The question is which pressure brings the maximum zone-centre phonon frequency without LO shift of TiB2 (P6/mmm) to 903.6 cm⁻¹ within 2.0 cm⁻¹. I calculate this with PET-OMAD-S in UPET 0.3.1. I could only run the calculations at 0, 2.5, 5 and 7.5 GPa.

At 0 GPa, the first result is 886.1 cm⁻¹.

The first run uses the setting at one end of the range and gives a value that is too low. Only settings on one side remain, so 2.5 GPa comes next. It gives 897.1 cm⁻¹.

A straight line through the last two runs reaches the target at about 4.0 GPa. The nearest available setting is 5 GPa, which gives 908.4 cm⁻¹.

Between 2.5 GPa and 5 GPa there is no further setting to try, and the target of 903.6 cm⁻¹ lies between their results. Neither result is within the tolerance, so I report the closer one, 5 GPa, with 908.4 cm⁻¹. Linear interpolation suggests the target would be reached at about 3.9 GPa.